Which of 13 crystals of three elements has a minimum direct gap of 3.042 eV, to within 0.100 eV? We calculate the minimum direct gap for one candidate at a time, using PBE+D2 in Quantum ESPRESSO. Before these calculations, the crystal structures were relaxed with a different method, PBEsol. The mean atomic mass is already known for all the candidates. It is listed below.

```
candidate          mean atomic mass (u)
ScInN2 (R-3m)                        47
NaNO2 (Imm2)                         17
MgZn5S6 (Pmm2)                       45
LiAgCl2 (R-3m)                       46
CoAgO2 (P6_3/mmc)                    50
Ga6PN5 (P31m)                        43
Al3GaO6 (R3)                         25
NbInO4 (P2/c)                        45
MgZnO2 (Pmc2_1)                      30
AlIn5N6 (P31m)                       57
Cd4SeS3 (P3m1)                       78
V2ZnO6 (C2)                          29
MgZnO2 (Cm)                          30
```

We can use earlier results for crystals of three elements here: those with a higher mean atomic mass mostly have a smaller minimum direct gap, so this guides the choice.

1. The first candidate is NbInO4. Its minimum direct gap comes out as 3.451 eV.
2. That is too high, so we pick a crystal with a higher mean atomic mass: CoAgO2, whose mean atomic mass is 50 u. It gives 0.624 eV.
3. Using a linear estimate from the last two results, the target should lie at a mean atomic mass of about 46 u. The nearest candidate left is LiAgCl2, at 46 u, which gives 3.058 eV.

That falls within the tolerance, so the search among the crystals is complete.